The aim is to find, among 15 crystals of space group I-42d that contain tellurium, a crystal whose density is 6.6 g/cm³ to within 0.1 g/cm³. Each candidate is calculated in turn with r2SCAN using GPAW. For all candidates the mean atomic mass is known in advance, as shown in the following table.

| candidate | mean atomic mass (u) |
|---|---|
| GaAuTe2 | 130.47 |
| Mg2TeS | 52.07 |
| TlCuTe2 | 130.78 |
| KGaTe2 | 91.01 |
| AgInTe2 | 119.47 |
| AlAuTe2 | 119.79 |
| Hg2TeS | 140.21 |
| LiGaTe2 | 82.97 |
| AlAgTe2 | 97.51 |
| ZnCdTe2 | 108.25 |
| GaAgTe2 | 108.20 |
| NaAlTe2 | 76.29 |
| LiAlTe2 | 72.28 |
| Cu2TeS | 71.69 |
| LiInTe2 | 94.24 |

In earlier results for crystals of space group I-42d that contain tellurium, those with a higher mean atomic mass have mostly had a higher density as well, and this guides the choice here.

For the first candidate, Cu2TeS, the calculated density is 5.7 g/cm³.

The value falls short, so the next choice is KGaTe2, whose mean atomic mass of 91.01 u is higher. Its result is 4.2 g/cm³.

For KGaTe2 the value went the wrong way despite the rule of thumb, which shows that the mean atomic mass alone does not decide the outcome. Even so, the search goes on. Being too low, this calls for a candidate with a mean atomic mass that is higher. Hg2TeS, at 140.21 u, gives 7.6 g/cm³.

Drawing a straight line through the two most recent results suggests a mean atomic mass near 125.74 u, so the next candidate is GaAuTe2, with 130.47 u, which yields 7.2 g/cm³.

A straight line through the last two results puts the target at a mean atomic mass of about 115.86 u. Of the remaining candidates, AgInTe2 comes closest at 119.47 u, and it gives 5.9 g/cm³.

Being too low, this calls for a candidate with a mean atomic mass that is higher. AlAuTe2, at 119.79 u, gives 6.6 g/cm³.

Since this meets the target value 6.6 g/cm³, the search is finished.